Screening crystals of space group P6_3mc for a target maximum zone-centre phonon frequency without LO shift

Target: a maximum zone-centre phonon frequency without LO shift of 357 cm⁻¹ within 20 cm⁻¹, among 13 crystals of space group P6_3mc. Each candidate is calculated in turn with PBEsol in VASP. Earlier calculations provide the mean nearest-neighbour distance of every candidate, listed below.

| candidate | mean nearest-neighbour distance (Å) |
|---|---|
| Hg2TeS | 2.618 |
| Al2GaN3 | 1.905 |
| MgHgS2 | 2.477 |
| LiRuN | 2.055 |
| AuCSN | 1.514 |
| MgScPtSi | 2.653 |
| ZrC | 2.172 |
| LiFeN | 1.916 |
| CaAlPO | 2.052 |
| Cd2SeS | 2.553 |
| MgAuAs | 2.687 |
| AlInCO | 1.978 |
| CsSnAs | 2.994 |

Earlier results for crystals of space group P6_3mc show that a larger mean nearest-neighbour distance mostly goes with a lower maximum zone-centre phonon frequency without LO shift. This guides the choice among the candidates.

First candidate: LiFeN, giving 750 cm⁻¹. Too high. Next is ZrC, whose mean nearest-neighbour distance is larger at 2.172 Å, giving 656 cm⁻¹. A straight line through the last two points calls for a mean nearest-neighbour distance of about 2.986 Å. CsSnAs, whose mean nearest-neighbour distance is 2.994 Å, comes nearest and gives 204 cm⁻¹. By a straight line through the last two results, the target lies at a mean nearest-neighbour distance of about 2.716 Å. MgAuAs (2.687 Å) is nearest and yields 217 cm⁻¹. Too low, hence a smaller mean nearest-neighbour distance. Cd2SeS, at 2.553 Å, gives 287 cm⁻¹. A straight line through the last two results puts the target at a mean nearest-neighbour distance of about 2.419 Å. Of those left, MgHgS2 comes nearest (2.477 Å) and gives 373 cm⁻¹. After six runs, MgHgS2 meets the target with 373 cm⁻¹.